Here we search for the biaxial strain in the (001) plane that brings the density of FeCoNiPt (Pmmm) to 12.38 g/cm³, to within 0.01 g/cm³. Each trial is a calculation with PBE in VASP 6.6.1. Only -0.75, 0, +0.75 and +1.5 % are available as settings for the runs, and any answer must be chosen from among them.

At 0 %, the starting point of the search, the result is 12.29 g/cm³.

With a value that is too low, we can use what physics tells us to pick the next setting. In this case stretching a crystal usually lowers its density, which points toward −0.75 %, and that setting gives 12.38 g/cm³. The result lies within the tolerance, which means the search is finished. Reaching 12.38 g/cm³ took two runs.